Which of the crystals that contain antimony comes closest to the target elastic constant C11

We set out to find which of 15 crystals that contain antimony has an elastic constant C11 of 128.3 GPa, within 8.0 GPa, calculating the elastic constant C11 with MACE-MPA-0 in MACE 0.3.16 for one candidate at a time. Previous calculations provide the mean nearest-neighbour distance for all candidates, which are summarised in the table that follows.

| candidate | structure | mean nearest-neighbour distance (Å) |
|---|---|---|
| BaIn2SbP | P6_3mc | 2.91 |
| BaCa3Sb2O | I4mm | 2.81 |
| In2SbP | R-3m | 2.86 |
| Ba3Sb | Fm-3m | 3.82 |
| SnSb7 | R3m | 2.92 |
| Li4GaIn2Sb | R-3m | 2.86 |
| InSb | zinc blende | 2.86 |
| BaSr2CaSb2O | I4mm | 2.83 |
| Hg2SbBr | P3m1 | 2.90 |
| ScPb2SbO6 | P4/mmm | 2.18 |
| Li5SbO | F-43m | 2.16 |
| CsNa2Sb | Heusler | 3.50 |
| CrPtSb2 | P-3m1 | 2.77 |
| GaB3Sb4 | P-43m | 2.36 |
| SrCaSb4O12 | P-31m | 2.07 |

Earlier results for crystals that contain antimony show that those with a larger mean nearest-neighbour distance mostly have a lower elastic constant C11, and this was used to guide the choice of candidates.

The first candidate was InSb, whose elastic constant C11 came out as 52.4 GPa.

This is too low, so we turned next to a crystal with a smaller mean nearest-neighbour distance, namely ScPb2SbO6, whose mean nearest-neighbour distance is 2.18 Å. It gave 242.4 GPa.

The last two results, joined by a straight line, suggest a mean nearest-neighbour distance of about 2.59 Å. The nearest remaining candidate is CrPtSb2 (2.77 Å), for which we found 126.0 GPa.

This is the crystal that was sought, so the search ended here after three runs.